For Mg3P2 (Pn-3m), we search for the biaxial strain in the (111) plane that gives a density of 1.977 g/cm³, with a tolerance of 0.004 g/cm³. The calculations use PBE in SIESTA 5.4.2. The settings we are able to run are -1.5, -0.75, 0, +0.75 and +1.5 %, and no others.

We start at 0 % and get 1.995 g/cm³. It helps to remember that stretching a crystal usually lowers its density. Our value is too high, so +0.75 % is the next setting on the right side, and it gives 1.975 g/cm³.

This is within the tolerance of the target, so the search stops here. Between the runs, an interpolation puts exactly 1.977 g/cm³ at roughly +0.675 %.